# Finding the biaxial strain in the (001) plane that gives WO3 (ReO3 type) a target mean nearest-neighbour distance

This search asks at which biaxial strain in the (001) plane the mean nearest-neighbour distance of WO3 (ReO3 type) reaches 1.8906 Å, within 0.0020 Å. PBE calculations in Quantum ESPRESSO 7.5 answer it. The data set contains runs at -2, -1, 0, +1 and +2 % only.

Starting at 0 %, the calculation gives 1.9171 Å.

Because the value is too high and stretching a crystal usually moves its atoms apart, the search chooses -2 % next. That run returns 1.8897 Å.

That matches the target of 1.8906 Å within the tolerance, and the search ends after two runs.

By interpolation, the value would be exactly 1.8906 Å at about -1.93 %.